Finding the share of Zn replaced by Cd that gives MgZn3O4 (Pm) a chosen lattice parameter c

At which share of Zn replaced by Cd does the lattice parameter c of MgZn3O4 (Pm) reach 10.80 Å, within 0.03 Å? We answer this with calculations using PBEsol in VASP 6.6.1. The calculations can be done only at 0, 16.7, 50, 83.3 and 100 %.

A first run at 0 % gives 10.70 Å.

The first run was made at an extreme setting. Its result was too low. That leaves only the settings on one side. The next choice is 16.7 %, which gives 10.86 Å.

The target, 10.80 Å, falls between the results for 0 % and 16.7 %. No setting lies between these two. Neither result is close enough. The best available is 16.7 %, which gives 10.86 Å. Linear interpolation puts the target at about 10 %.